This memo sets out a search for the pressure giving GaAlP2 (P-4m2) a lattice parameter c of 5.3641 Å within 0.0040 Å, using PBEsol calculations in ABINIT 10.8.3. Calculations can only be run at the following settings: 0, 1.5, 3 and 4.5 GPa.

A first calculation at 3 GPa yields 5.3929 Å. Because pressure usually shortens the lattice parameters, a value that is too high points towards 4.5 GPa. That setting is run next and yields 5.3661 Å. The result is within tolerance of the target of 5.3641 Å, and the search closes here.